To find out at which biaxial strain in the (001) plane the strain normal to the plane of FeNi2Ge (P4/mmm) equals 1.010 % within 0.200 %, a series of PBEsol runs was made in the unnamed code. Keep in mind that results exist only at -2, -1, +1 and +2 %.

We start at +2 %, which gives -1.912 %. The value so far is too low. Since a crystal that is stretched in a plane usually gets thinner across it, the next setting to try is +1 %, which gives -0.952 %. From the last two runs, a linear estimate gives roughly -1.0 %. The next run is at -1 %, the nearest available, and gives 0.957 %. This is close enough to the target of 1.010 %, and the search ends after three runs.